Using PBE in CP2K, we search for the pressure at which TaRuN2 (P-6) has a lattice parameter c of 5.720 Å, to within 0.002 Å. Calculations are available only at 0, 1.5, 3 and 6 GPa.

The first run, at 0 GPa, gives 5.753 Å. It is known that pressure usually shortens the lattice parameters. As the result was too high, the search moved to 1.5 GPa and obtained 5.744 Å. A straight line through the two most recent points meets the target near 5.5 GPa. The run at 6 GPa, the nearest possible setting, yields 5.721 Å. With this, the search for 5.720 Å is complete after three runs.